Goal: find the biaxial strain in the (001) plane at which CaMnFeP2 (I-4m2) has a strain normal to the plane of -1.7 % (±0.2 %). All runs used WC in SIESTA. Runs are only available at -2, -1, +1 and +2 %.

The first run, at +1 %, gives -0.9 %.

So far the result is too high. Because a crystal that is stretched in a plane usually gets thinner across it, the setting moves to +2 %, which gives -1.7 %.

Close enough to -1.7 %, so that ends the search after two runs.